Target: a Fermi velocity of 6.20 ×10⁵ m/s for MoN (WC type), within 0.02 ×10⁵ m/s. The setting varied is biaxial strain in the (0001) plane, and the Fermi velocity is calculated with PBEsol using FLEUR. All geometries come from an earlier relaxation with r2SCAN. Runs are available only at 0, +0.8, +1.6 and +2.4 %.

A first calculation at 0 % returns 6.29 ×10⁵ m/s. Run one was made at the end of the range and returned too high a value. That leaves settings on one side only. +1.6 % comes next and gives 6.08 ×10⁵ m/s. The next setting comes from a straight line through the last two runs, which hits the target at roughly +0.69 %. Nearest available is +0.8 %, with 6.19 ×10⁵ m/s. With 6.19 ×10⁵ m/s at +0.8 %, the target is reached in three runs.

The table below gives every run from this memo, in order of execution.

| strain (%) | mean Fermi velocity (×10⁵ m/s) |
|---|---|
| 0 | 6.29 |
| 1.6 | 6.08 |
| 0.8 | 6.19 |